This section identifies which of 13 crystals that contain hafnium reaches a formation energy of -2.9803 eV/atom to within 0.1000 eV/atom. Each candidate is calculated in turn with SOGGA in VASP 6.6.1.

The following table lists the mean nearest-neighbour distance of the candidates, taken from earlier calculations.

```
candidate          mean nearest-neighbour distance (Å)
Hf3Si2 (P4/mbm)                                 2.6018
HfTa3C4 (Pmmm)                                  2.2218
ZrHf2CN2 (Imm2)                                 2.2497
ScHfSn (P4/nmm)                                 2.9638
ScHfSb (P4/nmm)                                 2.9145
Hf2SiGeO8 (I-4m2)                               1.7569
Ca3ZrHf2N6 (C2/m)                               2.2781
HfSe (NiAs type)                                2.6923
ScHfAl (P4/nmm)                                 2.9167
Ca3Zr2HfN6 (C2/m)                               2.2833
Hf5TiSi4 (P4/m)                                 2.5777
Hf3SiO8 (Immm)                                  1.9064
HfSiO4 (I4_1md)                                 1.8057
```

Earlier results for crystals that contain hafnium show that those with a larger mean nearest-neighbour distance mostly have a higher formation energy. This guides the choice of candidates.

1. HfTa3C4 is calculated first and gives a formation energy of -0.7793 eV/atom.
2. To lower the result, we select Hf2SiGeO8, with a smaller mean nearest-neighbour distance of 1.7569 Å. Its value is -2.9666 eV/atom.

This crystal meets the target, and no further candidates are examined.